Finding the pressure that gives ZrTi4Nb3N8 (R3m) the wanted mean nearest-neighbour distance

The question here is at which pressure the mean nearest-neighbour distance of ZrTi4Nb3N8 (R3m) reaches 2.127 Å, within 0.002 Å. I answer it with calculations using r2SCAN in the unnamed code. For reference, the settings that can be run are 0, 5, 10 and 20 GPa. Values in between cannot be computed directly.

The first run, at 5 GPa, gives 2.139 Å.

So far the result is too high. It is known that pressure usually brings the atoms closer together. That points to 20 GPa as the next setting, and it gives 2.107 Å.

The straight line through the two latest points crosses the target at roughly 10.6 GPa. At 10 GPa, the nearest setting, the value is 2.127 Å.

With this result inside the tolerance, the search is complete after three runs.

The table below lists all runs described above, in the order in which they were made.

| pressure (GPa) | mean nearest-neighbour distance (Å) |
|---|---|
| 5 | 2.139 |
| 20 | 2.107 |
| 10 | 2.127 |